Sought is the strain along [001] under uniaxial stress at which ZrH2 (I4/mmm) has a c-axis Drude plasma energy of 3.892 eV (within 0.005 eV). Calculations with PBEsol in the unnamed code are used for this. Runs may be carried out at -3.6, -2.4, -1.2 and 0 %, and at no other settings.

A starting run at 0 % yields 3.837 eV. Too low a value was returned by the first run, made at an extreme setting. This left settings on a single side, of which -2.4 % was taken next. It gave 3.894 eV. The result lies close enough to the target, and no further runs are needed. In total, two runs were made.